## Finding the share of Ge replaced by Si that gives Ge3N4 (P6_3/m) a chosen bulk modulus

For Ge3N4 (P6_3/m), we search for the share of Ge replaced by Si that brings the bulk modulus to 239.0 GPa, accepting any result within 3.0 GPa. All runs use PET-OMat-S+D3(BJ) in UPET. Runs are available at 0, 33.3, 66.7, 83.3 and 100 % and at no other settings.

The search opens with a run at 33.3 %, which gives 196.4 GPa. This is too low. With a single run we cannot tell which direction to move, so a second run is made at 0 %. It gives 179.2 GPa. That moved away from the target. We therefore try 83.3 %, on the opposite side, and get 226.8 GPa. The result moved the right way but is still short of the target, so we go on to 100 %, which gives 239.7 GPa. That is within the tolerance, and the search stops here, after four runs in total.